Which of 12 crystals that contain zinc has a band gap of 1.89 eV, within 0.20 eV? We compute the band gap one candidate at a time with HSE06@PBE in GPAW. The geometries come from an earlier r2SCAN relaxation.

Each candidate with its known mean atomic mass:

\begin{tabular}{lr}
\hline
candidate & mean atomic mass (u) \\
\hline
ZnPbSeS (P3m1) & 96 \\
Zn8Se3S5 (P3m1) & 58 \\
Ca5ZnO6 (P2/m) & 30 \\
MgZnCd6Hg2Se10 (P1) & 98 \\
ZnS (NiAs type) & 49 \\
Zn5HgSe2S4 (Cm) & 68 \\
SrZn2N2 (P-3m1) & 49 \\
Mg3Zn3Cd2O8 (Cm) & 39 \\
ZnSiO3 (Cm) & 28 \\
ZnCd2HgS4 (Pc) & 77 \\
Zn3CdTe2Se2 (Pm) & 90 \\
ZnF2 (fluorite) & 34 \\
\hline
\end{tabular}

Earlier results for crystals that contain zinc show that those with a higher mean atomic mass mostly have a smaller band gap, which guides the choice. For Zn8Se3S5, the first candidate, the result is 2.50 eV. Above the target, hence Zn5HgSe2S4 next, whose mean atomic mass of 68 u is higher. Result: 1.83 eV. That is within tolerance. This crystal is the one looked for, and the search ends.